### Finding a target density for Ti2C (Fd-3m) by varying the biaxial strain in the (001) plane

At which biaxial strain in the (001) plane does the density of Ti2C (Fd-3m) reach 4.820 g/cm³, within 0.010 g/cm³? We answer this with calculations using GFN1-xTB in tblite. Runs are available at -3, -2, -1 and 0 % and at no other settings.

Our starting point is −2 %, which gives 4.798 g/cm³.

It helps to recall that stretching a crystal usually lowers its density. With the value too low, this points us toward −3 %, which gives 4.849 g/cm³. None of the available settings gives a result within the tolerance. The target of 4.820 g/cm³ falls between the results for −3 % and −2 %, which are neighbours. The closest is −2 %, with 4.798 g/cm³. Linear interpolation between the two results suggests the target would be met at about −2.4 %.